The question is which of 10 crystals of two elements reaches an elastic constant C11 of 102.9 GPa, to within 10.0 GPa. Each candidate is calculated in turn using rVV10 in Quantum ESPRESSO. Values of volume per atom from earlier calculations are collected for all candidates in the following table.

| candidate | volume per atom (Å³) |
|---|---|
| BP (P6_3/mmc) | 16.550 |
| MoTe2 (P6_3/mmc) | 26.755 |
| Li3Bi (Fm-3m) | 19.140 |
| AlRh (CsCl type) | 13.814 |
| MoSe2 (P6_3/mmc) | 21.269 |
| ZrN (rock salt) | 12.379 |
| MoS2 (P6_3/mmc) | 18.492 |
| ZrSi (rock salt) | 19.971 |
| LaMg (CsCl type) | 31.042 |
| InN (rock salt) | 13.388 |

Among crystals of two elements, a larger volume per atom has mostly come with a lower elastic constant C11 in earlier results. The search used this to decide which candidate to try. ZrSi is calculated first, with a result of 259.6 GPa. The result is above the target, so we choose a crystal with a larger volume per atom, namely LaMg (31.042 Å³). It gives 49.4 GPa. A straight line through the last two results puts the target at a volume per atom of about 28.224 Å³. Of the remaining candidates, MoTe2 comes nearest (26.755 Å³), and it gives 109.8 GPa. The result matches the target of 102.9 GPa within the tolerance, so this crystal is the one sought.